# Search among crystals that contain magnesium for a target Debye temperature

Which of 13 crystals that contain magnesium has a Debye temperature of 298 K, within 10 K? The Debye temperature is calculated with PET-OMAD-S in UPET, one candidate at a time.

From earlier calculations, the mean nearest-neighbour distance is known for every candidate:

```
candidate,mean nearest-neighbour distance (Å)
Ca2MgC3N6 (C2/m),1.51
Mg3ZnGe2O8 (R-3m),1.87
Mg2Zn2TeS3 (P3m1),2.42
MgNi3B (Pm-3m),2.07
MgZn2N2 (P-3m1),2.08
Mg4Cu4SnSb3 (P-43m),2.66
Mg2Zn3Te3Se2 (R3m),2.59
Mg4Ag3AuSb4 (P-43m),2.78
BaMg2P2 (P-3m1),2.75
MgAl3InCdS8 (R3m),2.44
Mg3ZnO4 (Cm),1.97
MgAlIn3CdS8 (R3m),2.48
MgPtSb (half-Heusler),2.72
```

Guiding the choice here is a trend from earlier results for crystals that contain magnesium, in which a larger mean nearest-neighbour distance mostly comes with a lower Debye temperature.

1. For the first candidate, MgNi3B, the result is 469 K.
2. Too high. Next comes MgAlIn3CdS8, whose mean nearest-neighbour distance is larger at 2.48 Å, and it gives 293 K.

That value lies within the tolerance, and the search among crystals ends here after two runs.